Screening crystals that contain germanium by volume per atom

Among 14 crystals that contain germanium, which one has a volume per atom of 19.57 Å³ (within 0.50 Å³)? We compute candidates singly with LDA in SIESTA. Each candidate comes with a known mean atomic mass, listed below.

| candidate | mean atomic mass (u) |
|---|---|
| GeS2 (P3_121) | 45.6 |
| ZrSi4Ge5 (R3m) | 56.7 |
| Si3GeO8 (Cmmm) | 23.7 |
| Cd4GeTe2S3 (I4mm) | 87.4 |
| Ge7Sn (Cm) | 78.4 |
| SiGe7 (P3m1) | 67.1 |
| Si8Ge2SnC (C2) | 41.7 |
| CoNiGe2 (P2_1) | 65.7 |
| SrNi2Ge2 (I4/mmm) | 70.1 |
| AlAgGe (half-Heusler) | 69.2 |
| HfSi2GeO8 (P3m1) | 36.3 |
| GeSnTe2 (P4/mmm) | 111.6 |
| GePbSeC (R3m) | 92.7 |
| GeO2 (P6_222) | 34.9 |

Earlier results on crystals that contain germanium guide the search. In that group, crystals whose mean atomic mass is higher mostly have a larger volume per atom. We start with ZrSi4Ge5, which gives 22.47 Å³. We need a lower mean atomic mass and take Si8Ge2SnC, with 41.7 u. It returns 19.24 Å³. The result satisfies the target 19.57 Å³, so the search ends here. It takes two runs.